Searching crystals that contain tin for a target Young's modulus

To find a crystal with a Young's modulus of 83.7 GPa within 3.0 GPa among 11 crystals that contain tin, candidates are calculated one after another with MACE-MPA-0 in MACE 0.3.16.

Earlier calculations give the volume per atom of each candidate, listed in the table below.

| candidate | volume per atom (Å³) |
|---|---|
| NiCu2Pd3Sn2 (Pmmm) | 15.3 |
| Ge2Sn4Se3S3 (P2/m) | 24.7 |
| Si8GeSn3 (P31m) | 24.2 |
| Si8Ge3Sn (P3m1) | 22.3 |
| Si4Sn5C3 (Cm) | 19.9 |
| In5Au3Sn3Sb (Amm2) | 27.1 |
| Ba3Sn2B6O16 (P-1) | 13.0 |
| HfSn3Se4S4 (R-3m) | 26.0 |
| CdSnPb4Te6 (P-3m1) | 33.8 |
| Sn5Sb (Cm) | 28.5 |
| GeSn6C5 (P31m) | 18.1 |

The choice is guided by earlier results for crystals that contain tin: in these, a larger volume per atom mostly comes with a lower Young's modulus. The first candidate is HfSn3Se4S4, with a Young's modulus of 47.8 GPa. With the result below the target, the search moves to a smaller volume per atom and takes GeSn6C5 (18.1 Å³), which gives 114.2 GPa. A straight line through the last two results puts the target at a volume per atom of about 21.7 Å³. Of the remaining candidates, Si8Ge3Sn comes nearest with 22.3 Å³ and gives 104.2 GPa. With the result above the target, the search moves to a larger volume per atom and takes Ge2Sn4Se3S3 (24.7 Å³), which gives 61.1 GPa. From a linear estimate, the target should correspond to a volume per atom of about 23.4 Å³. Next is Si8GeSn3, whose volume per atom of 24.2 Å³ is nearest to that, giving 84.2 GPa. The search therefore ends here, with this crystal as the one sought.